### Searching platinum-doped crystals for a wanted substitution energy

The question was which of 14 platinum-doped crystals had a substitution energy of 10.4 eV, within 0.2 eV. We calculated the substitution energy one candidate at a time, with r2SCAN in the unnamed code.

We started from earlier results. The table gives the distance to the site's neighbours for each candidate.

```
candidate,crystal structure,defect,mean distance to neighbours (Å)
ZrO2,P4_2/nmc,"Pt-doped, cell of 48 atoms",2.01
Ni2Si3,P6_3/mmc,"Pt-doped, cell of 30 atoms",2.48
In7Pd3,Im-3m,"Pt-doped, cell of 40 atoms",2.81
Ni2SiO4,spinel,"Pt-doped, cell of 28 atoms",2.23
Ti,hcp,"Pt-doped, cell of 36 atoms",2.88
LaIrSi3,I4mm,"Pt-doped, cell of 25 atoms",2.44
AgPd2Sn,P4/mmm,"Pt-doped, cell of 32 atoms",2.84
Ga5Ni,I4/mcm,"Pt-doped, cell of 24 atoms",2.65
Cu2ZnSnS4,I-42m,"Pt-doped, cell of 32 atoms",2.35
InPd3,I4/mmm,"Pt-doped, cell of 32 atoms",2.83
Al4NiRu3,Im-3m,"Pt-doped, cell of 32 atoms",2.61
BaNiO2,Cmcm,"Pt-doped, cell of 32 atoms",2.04
CaAl8Au4Si,P4mm,"Pt-doped, cell of 28 atoms",2.49
Ni4W,I4/m,"Pt-doped, cell of 30 atoms",2.59
```

For platinum-doped crystals, earlier data linked distance to the site's neighbours and substitution energy. A larger distance to the site's neighbours mostly came with a lower substitution energy. That guided which candidate we tried.

Pt-doped AgPd2Sn was calculated first. The substitution energy was 0.1 eV. The result was below the target. We chose Pt-doped ZrO2, whose distance to the site's neighbours was smaller at 2.01 Å. It gave 10.5 eV. That result lay within the tolerance. This was the crystal looked for, found after two runs.